Search among crystals that contain magnesium for a target band gap

The question was which of 12 crystals that contain magnesium has a band gap of 2.942 eV, within 0.070 eV. We calculated the band gap for one candidate at a time with optB88-vdW in SIESTA. All calculations started from structures that had been relaxed with r2SCAN.

We used the known mean atomic mass of the candidates, listed here.

| candidate | structure | mean atomic mass (u) |
|---|---|---|
| MgZnO2 | Fd-3m | 30.42 |
| MgZnO2 | Pmc2_1 | 30.42 |
| MgZrO3 | P4mm | 32.71 |
| Mg2Zn2SeS3 | P3m1 | 44.32 |
| MgZnO2 | P4/mmm | 30.42 |
| MgGaIn2 | I-4m2 | 80.92 |
| MgZnO2 | R-3m | 30.42 |
| MgHfO3 | P4mm | 50.16 |
| MgTiO3 | P4mm | 24.03 |
| MgTi2O5 | Cmcm | 25.00 |
| Ba2MgSO6 | Fm-3m | 42.70 |
| Mg2Cd2HgTeSe4 | C2 | 91.75 |

Earlier results had shown that, for crystals that contain magnesium, the mean atomic mass and band gap mostly move in opposite directions, a higher mean atomic mass going with a smaller band gap. This informed the choice. First calculated was MgTi2O5, with a band gap of 2.825 eV. This was too low, so a crystal with a lower mean atomic mass came next: MgTiO3, whose mean atomic mass is 24.03 u. It gave 2.934 eV. So this was the crystal in question, found after two runs.